## Searching crystals that contain magnesium for a given minimum direct gap

Target: a minimum direct gap of 1.135 eV, give or take 0.100 eV. Candidates: 11 crystals that contain magnesium. Method: LDA in CP2K, one crystal per run. All structures were first relaxed with PBEsol. The calculations here then started from them. The mean atomic mass is known for all candidates. Here it is:

```
candidate   structure  mean atomic mass (u)
Mg2ZrTiO6          R3                  28.4
Mg2Hg3Te5        Imm2                 128.8
Mg2Zn3O5          R3m                  32.5
MgGeN2         Pna2_1                  31.2
MgZn3Cd2O6         Cm                  45.1
Ca3MgO4        P4/mmm                  26.1
MgZn2CdO4        Amm2                  41.4
MgCdSn2O6          R3                  47.0
MgZnSe2           R3m                  61.9
MgZn3O4            Cm                  35.6
MgAl4CdO8       F-43m                  26.6
```

Earlier results for crystals that contain magnesium show that those with a higher mean atomic mass mostly have a smaller minimum direct gap. That guides the choice here. Starting with MgZn3Cd2O6, we get a minimum direct gap of 0.365 eV. The result is below the target, so we move to a lower mean atomic mass. MgAl4CdO8 has 26.6 u and gives 3.523 eV. Linear estimate from the last two results: a mean atomic mass of about 40.6 u. The closest remaining candidate is MgZn2CdO4 (41.4 u). Result: 0.610 eV. Join the last two results with a straight line and the target falls at a mean atomic mass near 38.7 u. We take MgZn3O4, with 35.6 u, and get 1.191 eV. This is the crystal that was sought, with a value matching 1.135 eV.